Calculations with PBEsol in GPAW were used to find the strain along [001] under uniaxial stress giving SiO2 (C222_1) a band gap of 5.589 eV, within 0.005 eV. The structures used here came from an earlier relaxation with PBE. Runs were possible only at the following settings: -2, -1, 0, +1 and +2 %.

The run at 0 % came first and gave 5.558 eV. The value was too low. With only one run, the direction was unknown, so a second run followed at -1 %, giving 5.588 eV. The value lay within the tolerance, which ended the search.